# The volume per atom of CdS (zinc blende) as a function of biaxial strain in the (001) plane

We search for the biaxial strain in the (001) plane that brings the volume per atom of CdS (zinc blende) to 24.983 Å³ within 0.020 Å³, using PBEsol in ABINIT. Runs are available at -1.2, 0, +1.2 and +2.4 % and at no other setting.

At 0 %, the first calculation yields 24.735 Å³. With the value too low, the study turns to the side that the physics favours, because stretching a crystal usually gives it more volume. It runs +1.2 % and obtains 24.874 Å³.

A straight line through the last two runs reaches the target at about +2.1 %. The nearest available setting, +2.4 %, gives 24.982 Å³. This is within the tolerance, so the search ends.